### CuSn (NiAs type): matching a target lattice parameter a by varying the pressure

The question was at which pressure the lattice parameter a of CuSn (NiAs type) reached 4.0978 Å, within 0.0050 Å. We answered it with r2SCAN calculations in the unnamed plane-wave code. The answer had to come from runs at 0, 2, 4 and 6 GPa. Those were the only settings allowed.

We started at 0 GPa. The result was 4.1434 Å. Pressure usually shortens the lattice parameters. The value so far was too high, so this fixed the side to search. We ran 2 GPa and obtained 4.1139 Å. We drew a straight line through the last two results. It hit the target near 3.1 GPa. We ran the closest setting, 4 GPa, and got 4.0871 Å. No setting met the tolerance. The target of 4.0978 Å lay between the results of two neighbouring settings, 2 GPa and 4 GPa. Of the two, 4 GPa came closer, with 4.0871 Å. Joining the two results by a straight line gave about 3.2 GPa for the target.